At which biaxial strain in the (001) plane does the density of Rb2Se (antifluorite) equal 3.120 g/cm³, within 0.004 g/cm³? Calculations with SevenNet-0 in SevenNet settle it. Only -0.75, 0, +0.75 and +1.5 % can be used. Other settings are not available for runs.

The search starts at 0 %. The result is 3.089 g/cm³.

So far the result is too low. Since stretching a crystal usually lowers its density, the search moves to -0.75 %. That run gives 3.117 g/cm³.

This is within the tolerance. The search ends.